We run VASP 6.6.1 with PBEsol on TiCrC2 (R-3m) and change the biaxial strain in the (0001) plane until the Fermi velocity lands on 3.096 ×10⁵ m/s, within 0.020 ×10⁵ m/s. The settings we can actually compute are -1.6, -0.8, 0, +0.8 and +1.6 %, and that is the full list.

We start at −0.8 % and get 2.982 ×10⁵ m/s.

That lands below the target. To see which way to go, we run a second time at −1.6 % and get 3.088 ×10⁵ m/s.

Close enough: the result sits within the tolerance, so the search ends here.